The task is to find the biaxial strain in the (0001) plane at which the volume per atom of TaNbCo4 (P-6m2) reaches 12.34 Å³, within 0.02 Å³. We answer this with PBEsol calculations in VASP 6.6.1. Calculations are limited to this set: -1, 0, +1 and +2 %.

At 0 %, our first calculation gives 12.18 Å³. A value that is too low has to be corrected, and because stretching a crystal usually gives it more volume, the correction means going to +2 %. That run gives 12.48 Å³.

Drawing a straight line through the last two results, the target lies near +1.1 %. The nearest available setting, +1 %, gives 12.33 Å³. That is close enough to 12.34 Å³, and the search ends after three runs.